At which pressure would the maximum zone-centre phonon frequency without LO shift of SiC (P6_3mc) come to 943 cm⁻¹, within 2 cm⁻¹? We answered this with PBEsol runs in VASP. The search was limited to the settings for which runs were possible, namely 0, 3, 6 and 9 GPa.

We started at 0 GPa, which gave 906 cm⁻¹. With the first run at one end of the range and its value too low, the remaining settings all lay on one side. We ran 6 GPa next and obtained 931 cm⁻¹. A straight line through the last two runs reached the target at about 8.9 GPa. The nearest available setting was 9 GPa, which gave 943 cm⁻¹. This met the target of 943 cm⁻¹ within the tolerance after three runs in total.